The question is which of 12 crystals that contain silver has an elastic constant C12 of 77.5 GPa, within 3.0 GPa. The elastic constant C12 is calculated with PET-OMat-S in UPET 0.3.1, one candidate at a time.

For each candidate the formation energy is known from earlier calculations and appears in the following table.

```
candidate     structure  formation energy (eV/atom)
Cu2Ag       cubic Laves                        0.06
Co2NiAg          I4/mmm                        0.32
MnAgAs           P4/nmm                        0.10
Ag3PTe4           I-42m                        0.00
InNiAgPd           P3m1                        0.03
NiAgSn2           P-3m1                       -0.11
AgAu4Pd           P-6m2                       -0.02
Co3Ag             P-6m2                        0.25
Mn6ZnAgC2        P4/mmm                       -0.01
Co3NiCu3Ag        P-6m2                        0.22
Y2AgAuSb4         P-4m2                       -0.64
Al3CuAg3Pt         P4mm                       -0.19
```

Among crystals that contain silver, a higher formation energy has mostly come with a higher elastic constant C12 in earlier results, which guides the selection.

For Ag3PTe4, the first candidate, the elastic constant C12 comes out as 37.0 GPa. The result is too low, which points to a higher formation energy. The next candidate is therefore Co3Ag, with a formation energy of 0.25 eV/atom, and it gives 133.7 GPa. A linear estimate from the last two results places the target near a formation energy of 0.10 eV/atom. The closest remaining candidate is MnAgAs (0.10 eV/atom), which gives 76.2 GPa. With 76.2 GPa, MnAgAs meets the target of 77.5 GPa after three runs.